The share of Cd replaced by Mg at which the entropy at 298 K of CdO (rock salt) reaches 29.14 J/(K·mol of atoms), within 0.80 J/(K·mol of atoms), was sought by calculations at the PET-OMAD-S level with UPET. For this search, computations are limited to the settings 0, 50, 75 and 100 %.

At 75 %, a value of 19.79 J/(K·mol of atoms) was obtained in the first run. With the value below the target and only one run available, a second point was required. At 50 %, 24.62 J/(K·mol of atoms) was obtained.

The last step went in the right direction but not far enough. The next run was therefore made further on, at 0 %, and gave 28.84 J/(K·mol of atoms). This lies within the tolerance, and the search is ended.

All runs described above are listed in the table below in the order in which they were performed.

\begin{tabular}{lr}
\hline
share replaced (\%) & entropy at 298 K (J/(K·mol of atoms)) \\
\hline
75 & 19.79 \\
50 & 24.62 \\
0 & 28.84 \\
\hline
\end{tabular}